The question addressed here is which of 11 crystals that contain indium reaches a band gap of 2.96 eV, allowing a deviation of 0.10 eV. Candidates were calculated singly with PBE0@PBE in GPAW 26.7.0. Before these calculations, all structures were relaxed with PBE.

The mean atomic mass is available for all candidates and is tabulated here.

```
candidate   structure  mean atomic mass (u)
CaLiInF6        P-31c                  30.6
GaInO3            R32                  46.5
AlInO3           R-3c                  38.0
AlInB2N4         P3m1                  27.4
InB2N3             Cm                  29.7
AlGaIn2N4          Cm                  47.8
GaInAsP          P3m1                  72.6
In2TeSe        Pmn2_1                 109.1
GaIn2N3        Cmc2_1                  56.9
Ga3InAsP3        Amm2                  61.5
Al3Ga2InP6       P31m                  43.4
```

Earlier results for crystals that contain indium show that those with a higher mean atomic mass mostly have a smaller band gap. This tendency guides the choice of the next candidate. Starting with GaInAsP, the result is 1.36 eV. The value lies below the target. GaIn2N3, whose mean atomic mass is lower at 56.9 u, is therefore calculated next and gives 1.70 eV. To raise the result, a candidate with a lower mean atomic mass is needed. Al3Ga2InP6, at 43.4 u, gives 2.93 eV. The result falls within the tolerance, so this crystal is the one that was looked for, and the search ends after three runs.